# Finding the right pressure for a chosen volume per atom in BeAl (WC type)

At which pressure does the volume per atom of BeAl (WC type) reach 11.64 Å³, within 0.07 Å³? Calculations with LAK in VASP 6.6.1 can answer this. Runs were possible at a fixed set of settings only. These were 0, 4, 8, 12 and 16 GPa.

The first run is at 0 GPa. It gives 12.61 Å³. The current value is too high. Here the physics helps, since pressure lowers the volume per atom. The next setting is therefore 8 GPa. It gives 11.77 Å³.

The value moved toward the target but stopped short. The next run, at 12 GPa, gives 11.43 Å³. The best the search can offer is 8 GPa, with 11.77 Å³. It is not within the tolerance. The target of 11.64 Å³ lies between the results for the neighbouring settings 8 GPa and 12 GPa. On a straight line between those results, it would be reached at about 9.5 GPa.